For Nb6W (Fmmm), the strain along [100] under uniaxial stress giving a transverse strain of -0.516 % within 0.070 % is located with MACE-MPA-0 calculations in MACE. Only -2.4, -1.2, +1.2 and +2.4 % are supported as settings for new runs.

At -2.4 %, a value of 0.833 % is obtained. It is known that a crystal that is stretched in one direction usually shrinks across it. With the current value too high, +1.2 % was therefore chosen next, and -0.385 % was obtained.

Since the target has not yet been reached in this direction, +2.4 % is taken next, with the result -0.753 %. The target of -0.516 % is bracketed by the adjacent settings +1.2 % and +2.4 %, neither of which is close enough. The best available result is therefore -0.385 %, from +1.2 %. A straight line between the two results reaches -0.516 % at approximately +1.6 %.